### Finding the pressure that gives HfO2 (rutile) the shortest interatomic distance I want

To find the pressure at which HfO2 (rutile) has a shortest interatomic distance of 2.076 Å (within 0.002 Å), I ran a series of PBEsol calculations with the unnamed plane-wave code. Only -2, -1, 0, 0.3, 0.7, 1.5, 3, 5, 7.5 and 10 GPa are available as settings for the runs.

Starting at 0 GPa, the calculation yields 2.084 Å. The value so far is too high, and since pressure usually brings the atoms closer together, the next setting to try is 3 GPa, which gives 2.072 Å. A straight line through the last two runs reaches the target at about 2.00 GPa. The nearest available setting is 1.5 GPa, which gives 2.077 Å. This is close enough to the target of 2.076 Å, and the search ends after three runs.